This section seeks the pressure that brings the band gap of Al2InF9 (P4/mmm) to 8.671 eV within 0.030 eV, using a series of mBJ calculations in VASP. The geometries were not optimised in this step, having previously been relaxed with PBEsol. The set of settings at which calculations were possible is limited to 0, 1.5, 3 and 6 GPa.

The first calculation, at 1.5 GPa, gives 8.510 eV. This value is too low. Since a single run does not indicate in which direction to proceed, a second calculation is made at 0 GPa, which yields 8.331 eV. The last two results, joined by a straight line, indicate a setting of about 2.8 GPa. The next run uses the closest available value, 3 GPa, and gives 8.683 eV. The result is therefore within the tolerance, and the search concludes.